Take Mn4ZnCdO8 (F222). We change its biaxial strain in the (001) plane until the mean nearest-neighbour distance is 1.9410 Å, within 0.0010 Å. The calculations are PBEsol, done in Quantum ESPRESSO. Nothing between the listed points is computed. The available settings are -1.5, 0, +1.5 and +3 %.

Start with 0 %. The value comes out at 1.9233 Å. Right now we are too low. From physics, stretching a crystal usually moves its atoms apart. So the next run should use +3 %. That run gives 1.9408 Å. This meets the target 1.9410 Å within the tolerance. No more runs are needed.